This search aims to find the biaxial strain in the (001) plane at which ZrTiPb2O6 (Pmm2) attains a mean nearest-neighbour distance of 2.0333 Å, to within 0.0006 Å, using r2SCAN calculations in VASP. Because the runs could be performed only at -1, -0.5, 0, +0.5 and +1 %, the search for the wanted value is restricted to these settings.

At 0 %, the initial run gives 2.0394 Å. The value so far was too high. Because stretching a crystal usually moves its atoms apart, the next run used -0.5 %, which gave 2.0367 Å. Drawing a straight line through the last two results places the target near -1.13 %. The run at -1 %, the nearest possible setting, gives 2.0336 Å. This meets the target of 2.0333 Å within the tolerance, and the search stops.